Finding the strain along [100] under uniaxial stress that gives Ni2Si (Pnma) a chosen density

The aim is a density of 7.36 g/cm³ for Ni2Si (Pnma), within 0.01 g/cm³, and the setting to vary is the strain along [100] under uniaxial stress. Each run is a PET-OMat-S calculation in UPET 0.3.1. Runs are possible at 0, +1, +2 and +3 %, and at no other settings.

The first run, at +2 %, gives 7.30 g/cm³.

I have a value that is too low. Because stretching a crystal usually lowers its density, the next setting to try is 0 %, and it yields 7.35 g/cm³. This is close enough to the target of 7.36 g/cm³, and the search ends after two runs.